# Searching crystals of three elements for a wanted maximum zone-centre phonon frequency without LO shift

Among 10 crystals of three elements, the task is to find one with a maximum zone-centre phonon frequency without LO shift of 515.5 cm⁻¹, within 10.0 cm⁻¹. Candidates were run with PBEsol+D3(BJ) in the unnamed plane-wave code, one by one. We already know the mean atomic mass for all candidates, as shown below.

```
candidate  structure  mean atomic mass (u)
Mg2SiO4       spinel                    20
AlAgO2      P6_3/mmc                    42
WMoS4          P-6m2                    68
AlCuO2      P6_3/mmc                    31
Mg2SnO4       spinel                    33
KNbO3           P4mm                    36
Mg2TiO4       spinel                    23
Mg2Al2Se5      P-3m1                    55
Sb2Te2S          R3m                   106
Mg2ZnO3        P-3m1                    27
```

Among crystals of three elements, a higher mean atomic mass has mostly gone with a lower maximum zone-centre phonon frequency without LO shift in earlier results, and the search uses this.

1. The first candidate is Sb2Te2S, whose maximum zone-centre phonon frequency without LO shift comes out at 212.4 cm⁻¹.
2. Since the value is too low, the next candidate should have a lower mean atomic mass. That is WMoS4, at 68 u, and it yields 476.7 cm⁻¹.
3. A straight line through the last two results puts the target at a mean atomic mass of about 62 u. Of the crystals left, Mg2Al2Se5 comes nearest (55 u), and it gives 479.6 cm⁻¹.
4. Too low, so we looked for a lower mean atomic mass. The choice is AlAgO2, whose mean atomic mass is 42 u, and the result is 800.4 cm⁻¹.

Result: none. Judging by the results so far and the search rule, the mean atomic mass of the wanted crystal should be between 42 u and 55 u. No candidate left to try has a mean atomic mass in that range. The best result, 479.6 cm⁻¹, belongs to Mg2Al2Se5.